### Tuning the strain normal to the plane of Mg2AlCuSe4 (I-42m) through the biaxial strain in the (100) plane

My goal was a strain normal to the plane of 2.290 % for Mg2AlCuSe4 (I-42m), within 0.400 %, by adjusting the biaxial strain in the (100) plane. I did the calculations in GPAW 26.7.0 at the PBEsol level. I can't choose the setting freely. The runs can be done at -3, -1.5, +1.5 and +3 % and at no other values.

I started at +3 % and got −4.268 %. The value so far was too low. Since a crystal that is stretched in a plane usually gets thinner across it, I knew which side to go to, and the next run at −1.5 % gave 2.035 %. This is close enough to 2.290 %, and the search ended with that run.